**Tuning the volume per atom of Ga3InSe3S (P3m1) by biaxial strain in the (0001) plane**

For Ga3InSe3S (P3m1), the biaxial strain in the (0001) plane is sought at which the volume per atom equals 25.9 Å³ to within 0.1 Å³. The calculations employ PBE+D3(BJ) and were run in the unnamed plane-wave code. Runs are possible at -2.4, -1.2, 0, +1.2 and +2.4 % and at no other settings.

The initial run was made at 0 % and produced 25.0 Å³. The value obtained so far is too low. Since stretching a crystal usually gives it more volume, the next run was made at +1.2 %, which gives 25.4 Å³.

A straight line through the last two runs reaches the target at about +2.7 %. The nearest available setting is +2.4 %, which gave 25.8 Å³. This lies within the tolerance of the target, and the search is concluded after three runs.